## Search over share of In replaced by Ga for a chosen bulk modulus of InN (wurtzite)

Target: a bulk modulus of 160 GPa for InN (wurtzite), within 3 GPa. Calculations with PET-OMAD-S in UPET search over share of In replaced by Ga. Only the settings 0, 25, 50, 75 and 100 % are available for runs.

A first calculation at 100 % yields 182 GPa. The first run used the extreme setting and gave a value that is too high, so only settings on one side remain. The next is 75 %, which gives 165 GPa. Going further in the same direction, to 50 %, gives 151 GPa. The search ends without a match. The target of 160 GPa falls between the results for 50 % and 75 %, both outside tolerance. 75 % comes closest with 165 GPa, and linear interpolation puts the target at about 66 %.

All runs, in the order made:

```
share replaced (%)  bulk modulus (GPa)
100                                182
75                                 165
50                                 151
```